This section shows how the biaxial strain in the (10-10) plane needed for a volume per atom of 11.9 Å³ in Zr3Al3C5 (P6_3/mmc) can be found by calculation. We accept a deviation of 0.1 Å³ and use r2SCAN in VASP 6.6.1. The calculations can be carried out only at the following settings: -4.5, -3, -1.5 and 0 %.

To begin with, we try −4.5 %, and the result is 11.4 Å³.
The current value is too low. From physics we expect the following: stretching a crystal usually gives it more volume. Following this, we continue with −1.5 % and obtain 11.9 Å³.
With this result the target is met within the tolerance. In total the search required two runs.